## Selecting from crystals of three elements on the basis of density

To find which of 9 crystals of three elements reaches a density of 7.49 g/cm³ within 0.10 g/cm³, calculations with LDA in SIESTA are made candidate by candidate.

For every candidate the mean atomic mass is already known, as listed below.

| candidate | mean atomic mass (u) |
|---|---|
| AlBSb2 (R3m) | 70 |
| Ti2SN2 (Cmc2_1) | 31 |
| LiMg2Pt (P6_3/mmc) | 63 |
| PtMoS4 (P2/m) | 70 |
| ZrPtSe4 (P2_1/m) | 100 |
| SiGeSn2 (P3m1) | 85 |
| TiGaSb (Fdd2) | 80 |
| Hf5NbN6 (P-3m1) | 89 |
| Zr2Se3S (Cm) | 75 |

Since earlier results for crystals of three elements show a higher mean atomic mass mostly going with a higher density, the candidates are chosen accordingly.

1. First comes SiGeSn2, with a density of 5.12 g/cm³.
2. With the result below the target, ZrPtSe4 is chosen for its higher mean atomic mass of 100 u. It gives 7.45 g/cm³.

Since this is within the tolerance of the target value, this crystal is the one that was looked for, found after two runs.